Finding a wanted maximum atomic spin moment among films with (10-10) faces

The task is to find, among 8 films with (10-10) faces, one with a maximum atomic spin moment of 3.42 μB, to within 0.10 μB. Each candidate needs its own PBE calculation in GPAW 26.7.0.

Earlier calculations give the density of states near the Fermi level for every candidate. We collect these values in the following table.

| candidate | crystal structure | film | DOS within 0.2 eV of the Fermi level (states/eV per atom) |
|---|---|---|---|
| FeGe(10-10) | P6/mmm | 15.7 Å | 0.785 |
| Ti9Ta2(10-10) | – | 14 Å, Ta at the surface | 1.202 |
| Fe3Si2Ge(10-10) | – | 7 Å, Ge at the surface | 0.866 |
| TiCrSe2(10-10) | P-3m1 | 9.5 Å | 0.584 |
| NiRu3(10-10) | – | 9 Å, Ni at the surface | 1.607 |
| MnZn3O4(10-10) | – | 11 Å, Mn at the surface | 0.067 |
| TiAgGe(10-10) | P-62m | 11.7 Å | 0.806 |
| Mn3Bi2As(10-10) | – | 11 Å, As at the surface | 0.471 |

For films with (10-10) faces, previous calculations show that density of states near the Fermi level and maximum atomic spin moment mostly move in opposite directions. A higher density of states near the Fermi level thus points to a smaller maximum atomic spin moment, and we choose accordingly.

TiAgGe(10-10) comes first, with a maximum atomic spin moment of 0.57 μB.

That is too low, so the next candidate has a lower density of states near the Fermi level: MnZn3O4(10-10), with 0.067 states/eV per atom. It gives 4.18 μB.

Since the value exceeds the target, Mn3Bi2As(10-10) comes next, with a higher density of states near the Fermi level of 0.471 states/eV per atom. It gives 3.54 μB.

A linear estimate from the last two results points to a density of states near the Fermi level near 0.547 states/eV per atom. The closest remaining candidate is TiCrSe2(10-10) (0.584 states/eV per atom), which yields 3.36 μB.

That matches the target of 3.42 μB, and the search ends after four runs.